**Pressure and the volume per atom of GaBN2 (P-62m)**

At which pressure does the volume per atom of GaBN2 (P-62m) reach 10.96 Å³, within 0.02 Å³? Calculations with r2SCAN+rVV10 in VASP 6.6.1 answer this. We can compute results at 0, 0.5, 1 and 2 GPa, and at no other setting.

First, a run at 0 GPa. It gives 11.23 Å³. The value so far is too high. It is known that pressure lowers the volume per atom. The next run therefore used 0.5 GPa and gave 11.10 Å³. A straight line through the last two runs reaches the target at about 1.04 GPa. The nearest available setting is 1 GPa. It gives 10.96 Å³. This is within the tolerance, and the search ends.